### Screening crystals of space group Pmm2 by density

We have 13 crystals of space group Pmm2. We want one with a density of 20.3 g/cm³, give or take 0.4 g/cm³. Each candidate is calculated in turn with PBE in the unnamed plane-wave code.

The table gives the known mean atomic mass of each candidate:

\begin{tabular}{lr}
\hline
candidate & mean atomic mass (u) \\
\hline
RhIr5 & 177.34 \\
B4SbAs2P & 43.23 \\
Ba2HfTiO6 & 59.70 \\
In4Ni6AuPd & 92.90 \\
AlInSbP & 73.63 \\
MnCo2Pt & 91.97 \\
YAlIn2N4 & 50.19 \\
NiCu5Sn2 & 76.73 \\
Ta2CN & 96.98 \\
Zn2Cd2GePbO8 & 54.53 \\
Pd2SiGe & 78.39 \\
Mg3Al2Pd3 & 55.77 \\
GaIn5N6 & 60.66 \\
\hline
\end{tabular}

Earlier results on crystals of space group Pmm2 help here. Where the mean atomic mass is higher, the density is mostly higher. The next candidate is chosen on this basis.

The first candidate is Ta2CN. Its density comes out as 14.3 g/cm³. The result is too low. RhIr5 has a higher mean atomic mass, namely 177.34 u. It comes out at 20.3 g/cm³. This is the crystal we wanted. No further candidates are needed.